Targeting a given electron affinity within films with (10-10) faces

The search covers 10 films with (10-10) faces, with the aim of finding an electron affinity of 2.17 eV (tolerance 0.09 eV). Candidates were calculated one after another with PBEsol in VASP. Prior to these calculations, the crystal structures were relaxed with PBE.

The table below lists the band gap of each candidate as known from earlier calculations.

```json
[
  {"candidate": "Rb2SnF6(10-10)", "crystal structure": "P-3m1", "film": "21.4 Å", "band gap (eV)": 5.137},
  {"candidate": "Cs2BrCl(10-10)", "crystal structure": "R-3m", "film": "5.9 Å", "band gap (eV)": 3.963},
  {"candidate": "InP(10-10)", "crystal structure": "wurtzite", "film": "14.6 Å", "band gap (eV)": 0.786},
  {"candidate": "SiGe(10-10)", "crystal structure": "wurtzite", "film": "10.3 Å, H-capped", "band gap (eV)": 0.767},
  {"candidate": "BaLiBi(10-10)", "crystal structure": "P-62m", "film": "14.5 Å", "band gap (eV)": 0.445},
  {"candidate": "SiC(10-10)", "crystal structure": "wurtzite", "film": "8.0 Å, H-capped", "band gap (eV)": 2.838},
  {"candidate": "Sc2AlN3(10-10)", "crystal structure": "P-3m1", "film": "10.8 Å", "band gap (eV)": 0.948},
  {"candidate": "Sc2GaN3(10-10)", "crystal structure": "P-3m1", "film": "8.2 Å", "band gap (eV)": 0.785},
  {"candidate": "CdTe(10-10)", "crystal structure": "wurtzite", "film": "16.2 Å", "band gap (eV)": 1.023},
  {"candidate": "Zn3CdO4(10-10)", "crystal structure": "–", "film": "11 Å, Cd at the surface", "band gap (eV)": 0.387}
]
```

Earlier results for films with (10-10) faces show that those with a larger band gap mostly have a smaller electron affinity. This trend guided the choice of candidates.

The first candidate is InP(10-10), with an electron affinity of 4.38 eV.

The value lies above the target. Cs2BrCl(10-10), whose band gap is larger at 3.963 eV, was calculated next and gives 1.43 eV.

A straight line through the last two results puts the target at a band gap of about 3.166 eV. Of the remaining candidates, SiC(10-10) (2.838 eV) comes nearest and gives 2.11 eV.

With this result within the tolerance, the search is complete. It required three runs.